# Finding a target density of states near the Fermi level among crystals that contain iron

Which of 11 crystals that contain iron has a density of states near the Fermi level of 0.71 states/eV per atom, within 0.02 states/eV per atom? I calculated the density of states near the Fermi level with PBE in VASP, one candidate at a time. For all candidates, the mean atomic mass was known beforehand. It is listed here.

| candidate | structure | mean atomic mass (u) |
|---|---|---|
| SmFe2Sb2 | I4/mmm | 101.11 |
| Fe5W3 | Im-3m | 103.84 |
| MnFeGe2 | P2_1 | 64.01 |
| MgFeF4 | Cmmm | 26.02 |
| Fe2Co2Au3 | I4mm | 117.21 |
| FeCoB | Ima2 | 41.86 |
| Fe7Ni | Im-3m | 56.20 |
| Fe3TeO6 | R3 | 39.11 |
| Fe2CoNi4Pd | C2/m | 63.98 |
| FeNi3 | P-6m2 | 57.98 |
| Fe2Co2Pd3 | I4mm | 78.40 |

Among crystals that contain iron, earlier results show that those with a higher mean atomic mass mostly have a higher density of states near the Fermi level. I used this to guide the choice. A first run for Fe5W3 gives 1.04 states/eV per atom. Too high, so I looked for a lower mean atomic mass and took Fe2Co2Pd3 (78.40 u). The result is 0.86 states/eV per atom. The linear estimate from the last two results is a mean atomic mass of about 57.20 u. Among the remaining crystals, FeNi3 with 57.98 u is nearest, and its result is 1.20 states/eV per atom. Against the rule of thumb, FeNi3 took the result further from the target. The mean atomic mass alone does not decide the outcome, and the search goes on. Since the result is too high, the next candidate has a lower mean atomic mass. I chose MgFeF4 (26.02 u), which gives 0.58 states/eV per atom. A straight line through the last two results puts the target at a mean atomic mass of about 32.72 u. Of the remaining candidates, Fe3TeO6 comes closest (39.11 u), and it gives 0.73 states/eV per atom. This crystal meets the target of 0.71 states/eV per atom, and I ended the search here.